## Choosing the share of Se replaced by S that gives PdSe2 (Pa-3) a wanted volume per atom

At which share of Se replaced by S does the volume per atom of PdSe2 (Pa-3) come to 18.70 Å³, within 0.10 Å³? This is answered with calculations in VASP, using PBE. Calculations are available only at 0, 12.5, 62.5, 87.5 and 100 %.

A first calculation at 0 % yields 20.52 Å³.

With the starting setting at the edge of what is available and its result above the target, the search can only proceed in one direction. It moves to 62.5 %, where the calculation returns 18.72 Å³. That meets the target of 18.70 Å³. No further runs are needed.